Our goal was a band gap of 0.450 eV, within 0.010 eV, for La2GeBr2 (single layer). The question was which biaxial strain in its plane gave this, and we found out by calculation with LDA (VWN) in FLEUR. As a first step, done beforehand, the crystal structures had been relaxed with r2SCAN. We restricted ourselves to 0, +0.8, +1.6 and +2.4 %, because no calculations could be carried out at any other setting.

Our first run was at +1.6 %. It gave 0.534 eV. That was too high. To learn which way the value changed, we ran a second calculation at +0.8 %, which gave 0.483 eV. We drew a straight line through the last two results. It crossed the target at about +0.28 %, so we ran the nearest available setting, 0 %, and got 0.431 eV. The search finished with no match. Between the neighbouring settings 0 % and +0.8 % the result passed through the target of 0.450 eV, but neither run came within the tolerance. The closer of the two was 0 %, which gave 0.431 eV. A straight line through both results reached the target at about +0.29 %.